## Screening films with (100) faces for a given ionisation energy

We search 12 films with (100) faces for an ionisation energy of 8.7 eV, within 0.2 eV. Each candidate is calculated in turn with HSEsol in the unnamed plane-wave code. A separate relaxation with PBE gave the crystal structures used here.

For each candidate, the band gap is known from earlier work. The table collects these results.

| candidate | crystal structure | film | band gap (eV) |
|---|---|---|---|
| TaVO5(100) | Pmn2_1 | 9.4 Å | 3.034 |
| TiWO5(100) | Pmn2_1 | 3.8 Å | 4.247 |
| KAlClF3(100) | – | 7 Å, Cl at the surface | 6.533 |
| SiO2(100) | – | 8 Å, O at the surface | 6.444 |
| Si2SO3(100) | – | 8 Å, S at the surface | 1.598 |
| KAlF4(100) | – | 7 Å, F at the surface | 8.507 |
| TiSiO4(100) | Cmmm | 9.4 Å | 2.101 |
| KLaHf2O6(100) | Imm2 | 11.7 Å | 5.245 |
| La4Se3N2(100) | Pnnm | 7.2 Å | 2.150 |
| Al9SbAs2N6(100) | – | 10 Å, Sb at the surface | 1.994 |
| KAlBrF3(100) | – | 7 Å, Br at the surface | 5.689 |
| KAlHF3(100) | – | 7 Å, H at the surface | 6.958 |

The choice follows a trend seen in earlier results for films with (100) faces. Those with a larger band gap mostly have a higher ionisation energy.

The search begins with Si2SO3(100), which gives an ionisation energy of 5.0 eV.

The result is too low. We turn to a larger band gap and choose KAlClF3(100) (6.533 eV). It yields 8.8 eV.

This is the crystal that was looked for. The search took two runs.